For 16 crystals that contain magnesium, the task is to find one whose longitudinal speed of sound equals 3.802 km/s within 0.200 km/s, by calculating the longitudinal speed of sound of single candidates in SevenNet with SevenNet-l3i5. Values of volume per atom from earlier calculations are given for all candidates in the following table.

```
candidate           volume per atom (Å³)
Mg2GeSnO6 (R3)                     10.74
MgZnAl4Se8 (F-43m)                 22.28
MgGeN2 (R-3m)                       9.79
MgGeO2 (R-3m)                      11.52
Mg2Sn2SeS3 (Cm)                    22.68
MgHgS2 (R3m)                       25.07
MgZn2Cd2HgO6 (Cm)                  14.76
Mg2TiGeO6 (C2/m)                    9.74
Mg2ZnCdSe4 (C2/m)                  21.32
MgZnF4 (I4_1md)                    11.77
Mg4SiSnO8 (P3m1)                   11.66
MgZnAl4O8 (Cm)                     10.05
Mg2TiSiO6 (Cm)                     11.28
LaLuMgGe2 (Cmmm)                   23.67
MgSnO3 (R32)                       11.71
SrMg2Bi2 (P-3m1)                   32.92
```

In earlier results for crystals that contain magnesium, the volume per atom and the longitudinal speed of sound mostly move in opposite directions: a larger volume per atom goes with a lower longitudinal speed of sound. This trend is used in selecting the next candidate. The search begins with MgZn2Cd2HgO6, giving 4.616 km/s. To bring the value down, the search moved to a larger volume per atom: Mg2ZnCdSe4, with 21.32 Å³, gave 4.077 km/s. Joining the last two results by a straight line, the target corresponds to a volume per atom of approximately 24.67 Å³. The calculation for MgHgS2, the nearest remaining candidate at 25.07 Å³, gave 3.766 km/s. The value falls within the tolerance, so the search was stopped at this crystal.